Exercise: screening crystals that contain bromine for a target volume per atom

Exercise: search 14 crystals that contain bromine for a volume per atom of 28.616 Å³. The tolerance is 0.700 Å³. We calculate one candidate at a time with r2SCAN+D3(BJ) in VASP. The table below gives the known mean atomic mass of every candidate.

| candidate | structure | mean atomic mass (u) |
|---|---|---|
| GePbBr6 | P312 | 94.91 |
| RbHgBr3 | cubic perovskite | 105.15 |
| CsPbBrCl2 | P4/mmm | 98.18 |
| HgBr2 | Cmc2_1 | 120.13 |
| CsPbBr3 | cubic perovskite | 115.96 |
| SnBiBr | P3m1 | 135.86 |
| La2GeBr2 | R-3m | 102.05 |
| Be4I5Br3 | P1 | 75.86 |
| RuBr3 | P6_3/mcm | 85.20 |
| Bi2BrClO2 | Imma | 94.22 |
| CdGeBr6 | R3 | 83.06 |
| SbBr3 | R-3 | 90.37 |
| HBr | rock salt | 40.46 |
| Mg2PBr | R3m | 39.87 |

Earlier results give us a guide for crystals that contain bromine. The mean atomic mass and the volume per atom mostly rise together in them. So a higher mean atomic mass points to a larger volume per atom. Step 1: calculate GePbBr6. The result is 34.809 Å³. We are above the target. We therefore move to a lower mean atomic mass. The candidate Be4I5Br3 has 75.86 u and gives 32.026 Å³. Too high. Next comes HBr, with a lower mean atomic mass of 40.46 u. It yields 14.168 Å³. Consider the range that the search rule and the earlier results allow. The wanted mean atomic mass lies between 40.46 u and 75.86 u. We check the untried candidates against this range. None of them falls inside it. The best result remains 32.026 Å³, obtained for Be4I5Br3.